### Tuning the density of Cs2PtC2 (P-3m1) by strain along [0001] under uniaxial stress

At which strain along [0001] under uniaxial stress does the density of Cs2PtC2 (P-3m1) come to 5.59 g/cm³, within 0.01 g/cm³? I used PBEsol calculations in SIESTA 5.4.2 to find out. My runs can be set up at 0, +1.5, +3 and +4.5 % and nowhere else.

The first run, at 0 %, gives 5.75 g/cm³. So far the value is too high. Since stretching a crystal usually lowers its density, I moved to +3 %, which gives 5.64 g/cm³. Drawing a straight line through the last two points puts the target at about +4.4 %. At +4.5 %, the closest available setting, the result is 5.59 g/cm³. That result lies close enough to the target of 5.59 g/cm³, and the search stops after three runs.

All runs are collected in the following table in the order in which they were carried out.

| strain (%) | density (g/cm³) |
|---|---|
| 0 | 5.75 |
| 3 | 5.64 |
| 4.5 | 5.59 |